This page records a search for the strain along [0001] under uniaxial stress that brings the volume per atom of Al2O3 (R3m) to 9.467 Å³ (tolerance 0.008 Å³), using PBE as implemented in VASP 6.6.1. Runs can be carried out at 0, +0.8, +1.6 and +2.4 % and at no other settings.

At 0 %, the initial calculation yields 9.305 Å³. So far the value is too low. It is known that stretching a crystal usually gives it more volume. The search therefore continues with +1.6 %, and the result is 9.409 Å³.

The last two runs, joined by a straight line, point to approximately +2.49 %. At +2.4 %, the closest available setting, the value is 9.462 Å³. This value meets the target within the tolerance, and the search is therefore complete.